Number of layers at which WTeS (P-3m1) attains the wanted band gap

At which number of layers does the band gap of WTeS (P-3m1) come to 1.42 eV, within 0.05 eV? This is answered by r2SCAN calculations carried out in GPAW 26.7.0. All structures had been relaxed with PBE+D3(BJ) before the values were calculated. Calculations can be carried out only at 1, 2, 3 and 5 layers.

A first run is made at 5 layers, giving 0.37 eV. The opening run at the outermost setting gave too low a value. The search was accordingly continued on the only side left, with 2 layers, for which 0.55 eV was obtained. Not far enough yet. The next run is made further on, at 1 layer, and gives 1.44 eV. This is within the tolerance, and the search ends.